**Screening crystals of space group Pmm2 for a specified shear modulus**

The task is to find, among 8 crystals of space group Pmm2, a crystal with a shear modulus of 18.10 GPa within 2.00 GPa. We use PET-OMat-S in UPET and treat the candidates one by one.

Earlier calculations give the volume per atom of each candidate, as the following table lists.

| candidate | volume per atom (Å³) |
|---|---|
| AlInAsP | 24.8 |
| In4Sb2PN | 27.8 |
| TiTaPb2O6 | 13.2 |
| Co2NiPtSi4 | 12.3 |
| Nb3V3GeSn | 16.5 |
| In2Ni3Cu2Ag | 14.3 |
| Ag2Pt2WMo3 | 15.8 |
| FeNi4Pd2Pt | 12.8 |

The choice of the next candidate follows a trend seen in earlier results for crystals of space group Pmm2: a larger volume per atom mostly comes with a lower shear modulus. We begin with AlInAsP, which gives 34.38 GPa. Since the result exceeds the target, the next candidate has a larger volume per atom. We take In4Sb2PN (27.8 Å³) and find 19.50 GPa. This crystal matches the target 18.10 GPa and ends the search after two runs.